Search over the pressure for a desired minimum direct gap of Ca2TaBiO6 (I4/m)

We want to find the pressure at which Ca2TaBiO6 (I4/m) has a minimum direct gap of 2.236 eV, allowing a tolerance of 0.008 eV. The calculations use LDA in VASP. Only the settings 0, 2, 4 and 8 GPa were available for the runs.

We begin at 0 GPa, which yields 2.299 eV. Since the value from the first run is too high and that run already used the end of the range, every remaining candidate lies on one side. The next candidate, 2 GPa, gives 2.260 eV. From a straight line through the latest two values, the target falls at roughly 3.2 GPa. Running the nearest setting, 4 GPa, gives 2.221 eV. The search ends without a setting inside the tolerance. The target of 2.236 eV falls between the results for 2 GPa and 4 GPa, which are adjacent among the available settings, yet both miss it. 4 GPa comes closest, with 2.221 eV. Interpolating linearly between the two gives an estimate of about 3.2 GPa.